On the biaxial strain in the (001) plane required for a chosen volume per atom in Si3Ge3SnC (Cm)

The task is to determine the biaxial strain in the (001) plane that brings the volume per atom of Si3Ge3SnC (Cm) to 20.32 Å³ ± 0.06 Å³, by calculations with PBEsol in VASP. No setting other than -1.5, 0, +1.5 and +3 % is available for a run.

The search begins at 0 %, which gives 19.56 Å³.
So far the result is too low. It is known that stretching a crystal usually gives it more volume. The search therefore moves to +1.5 %, which gives 19.96 Å³.
The last two runs, joined by a straight line, meet the target near +2.8 %. Of the available settings, +3 % is closest. It gives 20.35 Å³.
The search ends here, after three runs. The result is within the tolerance.

For reference, the runs are tabulated below in the sequence in which they were carried out.

<table>
<tr><th>strain (%)</th><th>volume per atom (Å³)</th></tr>
<tr><td>0</td><td>19.56</td></tr>
<tr><td>1.5</td><td>19.96</td></tr>
<tr><td>3</td><td>20.35</td></tr>
</table>